To find a crystal with a minimum direct gap of 1.369 eV, within 0.090 eV, among 11 crystals that contain nitrogen, we calculate the minimum direct gap of the candidates one by one, with PBEsol in VASP. The table below gives the mean nearest-neighbour distance of the candidates, as found in earlier calculations.

| candidate | structure | mean nearest-neighbour distance (Å) |
|---|---|---|
| YScAlN3 | P2/c | 2.1702 |
| Ga3AlN4 | R-3m | 2.0817 |
| Al2GaN3 | Pmmn | 2.0328 |
| YScC3N6 | Cm | 1.4129 |
| AlIn2N3 | Imm2 | 1.9814 |
| Sc6AlInN8 | P-42m | 2.0460 |
| Y2Sc2GaN5 | Cm | 2.1707 |
| HfSi4GeN8 | F-43m | 1.8970 |
| Al2InN3 | Cc | 1.9277 |
| Al2InBN4 | Pm | 1.7542 |
| Ga3InN4 | Pm | 1.9620 |

Among crystals that contain nitrogen, a larger mean nearest-neighbour distance has mostly gone with a smaller minimum direct gap in earlier results. We use this to decide which candidate to try.

We start with Ga3InN4, which gives 0.958 eV. We are below the target, so we move to a smaller mean nearest-neighbour distance and take HfSi4GeN8 (1.8970 Å). The result is 3.192 eV. The straight line through the two most recent results meets the target at a mean nearest-neighbour distance near 1.9500 Å. So Al2InN3 is next, at 1.9277 Å, and it gives 2.029 eV. Here the search comes to an end, and without a result. What the computations and the guiding rule tell us is that the mean nearest-neighbour distance of the wanted crystal lies between 1.9277 Å and 1.9620 Å. None of the candidates still untried sits in that range. For reference, the closest we got was 0.958 eV, for Ga3InN4, across three runs in total.